The aim was a density of 11.56 g/cm³ for PdIrSiGe (Pm), with a tolerance of 0.03 g/cm³, reached by varying the biaxial strain in the (100) plane. All runs were done in the unnamed plane-wave code at the LDA level. Runs were available for -2.4, -1.2, 0, +1.2 and +2.4 %, and only for these.

The run at -2.4 % came first and yielded 11.61 g/cm³. The result up to this point was too high, and stretching a crystal usually lowers its density. The search accordingly moved to 0 %, where the value was 11.30 g/cm³. Since the results at -2.4 % and 0 % bracketed the target, the next run was at -1.2 %, which lies between them. The result was 11.47 g/cm³. The search ended without a setting within the tolerance. Settings -2.4 % and -1.2 %, which were neighbours, gave results on either side of 11.56 g/cm³. -2.4 % came closest with 11.61 g/cm³. Linear interpolation between them placed the target at about -2.0 %.

The table below lists each run described above, in chronological order.

```
strain (%),density (g/cm³)
-2.4,11.61
0,11.30
-1.2,11.47
```